This search determined the strain along [0001] under uniaxial stress at which the volume per atom of Zr2Hf2C3N (R3m) equalled 12.73 Å³ within 0.01 Å³, using MACE-MPA-0 in MACE. Only the settings -0.75, 0, +0.75 and +1.5 % were open to calculation.

The search began at 0 %, where the calculation gave 12.62 Å³. The result up to this point was too low. Because stretching a crystal usually gives it more volume, the setting was changed to +0.75 %. This gave 12.68 Å³. A straight line through the last two runs reached the target at about +1.38 %. The nearest available setting, +1.5 %, gave 12.73 Å³. This was within the tolerance, and the search ended.